Films that contain gallium with a chosen ionisation energy

Here we look for a crystal among 13 films that contain gallium with an ionisation energy of 4.0 eV, within 0.1 eV, calculating the ionisation energy with r2SCAN in the unnamed plane-wave code candidate by candidate. The table below lists the band gap of each candidate, taken from earlier calculations.

| candidate | crystal structure | film | band gap (eV) |
|---|---|---|---|
| Ga4BSb2As3(11-20) | R3m | 6.0 Å | 0.238 |
| LuGaO3(11-20) | R3c | 5.4 Å | 3.235 |
| AlGa3P2N2(010) | Cm | 3.5 Å | 2.845 |
| AlGaSbP(11-20) | R3m | 8.3 Å | 1.236 |
| ScGaN2(10-10) | R-3m | 5.4 Å | 1.188 |
| Al5GaN6(10-10) | P31m | 4.7 Å | 2.429 |
| GaInSb2(11-20) | R3m | 4.5 Å | 1.275 |
| Al2Ga3SbP4(11-20) | R3m | 5.9 Å | 0.437 |
| GaAlP2(010) | Pmc2_1 | 13.3 Å | 1.948 |
| AgGaS2(110) | I-42d | 18.0 Å | 1.903 |
| AlGa3As2P2(010) | Cm | 7.9 Å | 1.452 |
| Sc3GaN4(100) | I4/mmm | 11.2 Å | 1.234 |
| Y2ScGaN4(11-20) | R3m | 8.2 Å | 1.056 |

As a guide, earlier results show that films that contain gallium with a larger band gap mostly have a higher ionisation energy.

Starting with Al5GaN6(10-10), the calculation gives 5.5 eV.

Too high. Moving to a smaller band gap, the next choice is Y2ScGaN4(11-20) (1.056 eV), which yields 3.2 eV.

A straight line through the last two results puts the target at a band gap of about 1.534 eV. Of the candidates left, AlGa3As2P2(010) comes nearest, at 1.452 eV, and gives 5.5 eV.

A linear estimate based on the last two results gives a band gap of about 1.194 eV. Since ScGaN2(10-10) is nearest among those left, at 1.188 eV, it is calculated next and gives 3.6 eV.

The last two results, joined by a straight line, suggest a band gap of about 1.244 eV. Next is therefore AlGaSbP(11-20), at 1.236 eV, the nearest remaining candidate, giving 5.3 eV.

To bring the value down, a crystal with a smaller band gap is needed. Sc3GaN4(100), with a band gap of 1.234 eV, gives 4.0 eV.

This is the crystal that was being looked for, so the search ends here.